The question was which of 8 crystals that contain aluminium had a shear modulus of 41.08 GPa, within 1.00 GPa. We calculated the shear modulus one candidate at a time, with PBE+D3 in CP2K 2026.2. We started from earlier results. The table gives the volume per atom for each candidate.

```
candidate	structure	volume per atom (Å³)
Al3GaSb2As2	Pm	26.414
AlBSbAs	R3m	20.977
AlTlAsP	P3m1	25.393
Al3InSb2As2	Pmm2	27.786
Al2PN	R3m	15.048
AlH3	Fd-3m	11.357
AlIn2AsP2	P3m1	25.072
Al4Sb2AsP	Pm	25.585
```

Earlier results for crystals that contain aluminium showed a pattern. Those with a larger volume per atom mostly had a lower shear modulus. This guided the choice.

First came AlTlAsP. Its shear modulus was 28.78 GPa. That was too low. So a crystal with a smaller volume per atom came next: AlBSbAs, with 20.977 Å³. It gave 55.16 GPa. Fitting a straight line to the last two results gave a volume per atom of about 23.334 Å³. The next run was on AlIn2AsP2, with 25.072 Å³. The value was 32.36 GPa. The search ended without a match. The results so far and the search rule put the wanted volume per atom between 20.977 Å³ and 25.072 Å³. No untried candidate lay in that range. The closest result was that of AlIn2AsP2, at 32.36 GPa.